Which of 11 films that contain tellurium has an electron affinity of 4.23 eV? A deviation of up to 0.03 eV is accepted. The electron affinity is computed with PBEsol in CP2K 2026.2, for one crystal after another. The crystal structures were relaxed beforehand with PBE.

For each candidate, the band gap is already known from earlier calculations. The table shows these values.

```
candidate        crystal structure    film  band gap (eV)
Cd5Te4Se(010)                  R3m   6.9 Å            1.4
Sc2GeTe4(100)                I-4m2   8.9 Å            0.6
HgCdTe2(11-20)                 R3m   4.7 Å            1.6
LiInTe2(110)                 I-42d   4.6 Å            1.6
Al2TeC(11-20)                  R3m   9.2 Å            0.4
TeSe(100)                       C2  16.5 Å            0.5
Sc2GeTe3Se(010)               Imm2   5.9 Å            0.4
CdHgTeS(11-20)                P3m1   8.9 Å            1.0
AlCuTe2(11-20)                R-3m   4.0 Å            1.9
Cd6Te5Se(10-10)               P31m  13.9 Å            1.2
CdPbTe2(10-10)                R-3m   5.2 Å            0.6
```

In earlier results for films that contain tellurium, the band gap and the electron affinity mostly move in opposite directions. Candidates with a larger band gap are therefore expected to have a smaller electron affinity. This guides the choice.

CdHgTeS(11-20) is calculated first. It gives 4.28 eV. The target is lower than this result. The next choice is Cd6Te5Se(10-10), whose band gap is larger, at 1.2 eV. It gives 4.22 eV. The target of 4.23 eV is met by Cd6Te5Se(10-10), with 4.22 eV.